For Co (hcp), we ask which pressure gives a change in volume per atom of -6.68 %, with a tolerance of 0.20 %, and answer it with PBEsol runs in the unnamed plane-wave code. Runs can be performed at 5, 10, 15 and 20 GPa, but not at any intermediate setting.

Our first run is at 15 GPa and gives -5.20 %.

Too high so far. To see which way to move, we add a run at 20 GPa, giving -6.67 %.

That result meets the target of -6.68 % within the tolerance, and we stop after two runs.